The question was which of 9 crystals of space group P2/m would reach a mean nearest-neighbour distance of 2.646 Å, to within 0.030 Å. To answer it, the mean nearest-neighbour distance was calculated for one candidate after another with MACE-MPA-0, using MACE.

The known mean atomic mass of the candidates is listed in the next table.

| candidate | mean atomic mass (u) |
|---|---|
| Hf3TiO8 | 59 |
| ZrTi3O8 | 30 |
| La2Mn3Ir3Ge4 | 109 |
| MgZn4CdO6 | 41 |
| MnFeCoNi | 57 |
| La4Te3O3 | 99 |
| AgW3 | 165 |
| Ti3Al2Cu | 44 |
| AgMo5 | 98 |

The choice was guided by earlier results for crystals of space group P2/m, in which a higher mean atomic mass was mostly found together with a larger mean nearest-neighbour distance.

I started with Hf3TiO8, which gave 2.045 Å. This was too low, so a crystal with a higher mean atomic mass was chosen next: AgW3, whose mean atomic mass was 165 u. It gave 2.690 Å. This was too high, so a crystal with a lower mean atomic mass was chosen next: La4Te3O3, whose mean atomic mass was 99 u. It gave 2.638 Å. Since this was close enough to 2.646 Å, this crystal was the one looked for and the search ended after three runs.